### The longitudinal speed of sound of crystals with the spinel structure that contain oxygen and the choice of one crystal to match a target

We searched among 8 crystals with the spinel structure that contain oxygen for one with a longitudinal speed of sound of 5.02 km/s, within 0.07 km/s, calculating the longitudinal speed of sound of one candidate at a time with PBE in the unnamed plane-wave code.

The mean nearest-neighbour distance of each candidate was already known from earlier calculations and is listed below.

```
candidate  mean nearest-neighbour distance (Å)
Mg2SnO4                                 2.0245
Sc2ZnO4                                 2.0683
Cd2SnO4                                 2.0986
AlCo2O4                                 1.8719
Zn2SnO4                                 2.0379
MgCo2O4                                 1.9364
MgGa2O4                                 2.0005
AlNi2O4                                 1.8731
```

The choice was guided by earlier results for crystals with the spinel structure that contain oxygen: among them, a larger mean nearest-neighbour distance mostly came with a lower longitudinal speed of sound.

For the first candidate, MgCo2O4, the calculation gave 7.58 km/s. Since the last result was too high, a candidate with a larger mean nearest-neighbour distance was taken. For Cd2SnO4 (2.0986 Å), 5.06 km/s was obtained. The result was within the tolerance of the target, which identified this crystal as the one sought.